Matching the volume per atom of CdTe (rock salt) to a goal through the biaxial strain in the (110) plane

At what biaxial strain in the (110) plane does the volume per atom of CdTe (rock salt) come to 26.651 Å³, within 0.040 Å³? Calculations with PBEsol in VASP answer this. The available settings are limited to -1.5, -0.75, 0, +0.75 and +1.5 %.

At 0 %, the first calculation yields 27.065 Å³.

Our current value is too high, and stretching a crystal usually gives it more volume. The search therefore moves to −0.75 %, which gives 26.865 Å³.

From a straight line through the previous two runs, the estimate is about −1.55 %. The next run is at −1.5 %, as near to it as we can get, giving 26.665 Å³.

The result falls within the tolerance, so the search is finished after three runs.